## Looking through point defects in crystals that contain hafnium for a given defect formation energy

Out of 13 point defects in crystals that contain hafnium, we look for one with a defect formation energy of 13.52 eV, within 0.50 eV, and compute the defect formation energy one candidate at a time with MACE-MPA-0 in MACE 0.3.16. From earlier calculations we already have the outward shift of the neighbours of each candidate, and we put them in a table.

```
candidate,crystal structure,defect,mean outward shift of neighbours (Å)
ZrHfCN,P3m1,"Hf vacancy, cell of 35 atoms",0.14
Zr4Hf4C3N5,Cm,"C vacancy (next to 3 Hf and 3 Zr), cell of 31 atoms",0.07
HfGeSn2O8,Immm,"Sn vacancy, cell of 23 atoms",0.14
HfSiS,P4/nmm,"S vacancy, −1% biaxial strain in the (001) plane, cell of 23 atoms",-0.02
HfTa2C3,P-3m1,"Ta vacancy, cell of 23 atoms",0.07
Zr2HfTiSi8,Cm,"Zr vacancy (site 2 of 2), cell of 35 atoms",-0.13
ZrHfN2,P4/nmm,"Hf-on-Zr antisite, cell of 32 atoms",-0.05
Hf3Al2WC2,P3m1,"Hf vacancy (site 2 of 3), cell of 31 atoms",0.08
HfGe2,Cmcm,"Ge vacancy (8-fold site), cell of 29 atoms",-0.05
ZrHfTiN3,P3m1,"Hf-on-Ti antisite, cell of 24 atoms",0.03
HfGeO4,I4_1/a,"Hf vacancy, cell of 23 atoms",0.32
ZrHf3O8,P-42m,"Zr vacancy, cell of 47 atoms",0.22
HfC,zinc blende,"Hf vacancy, cell of 31 atoms",0.47
```

Here the outward shift of the neighbours helps us. For point defects in crystals that contain hafnium, earlier results show that a larger outward shift of the neighbours mostly means a higher defect formation energy, so we pick candidates accordingly.

We begin with the Zr vacancy in Zr2HfTiSi8 and get 3.76 eV. The result is below the target, so we go for a larger outward shift of the neighbours. With the Zr vacancy in ZrHf3O8, at 0.22 Å, we get 13.40 eV. So this is the crystal we are looking for, and we stop after two runs.